Finding the biaxial strain in the (001) plane that gives GeSnO4 (Pnc2) a chosen density

The aim is to find the biaxial strain in the (001) plane at which the density of GeSnO4 (Pnc2) reaches 6.775 g/cm³, within 0.020 g/cm³. Calculations with PBEsol in VASP answer this. Runs could be carried out at -3, -1.5, 0, +1.5 and +3 % and at no other setting.

The first run, at 0 %, gives 6.669 g/cm³. The value obtained so far was too low. It is known that stretching a crystal usually lowers its density. The next run therefore used −1.5 %, on the side this points to. It gave 6.769 g/cm³. With this result, the target of 6.775 g/cm³ is met within the tolerance. The search is complete.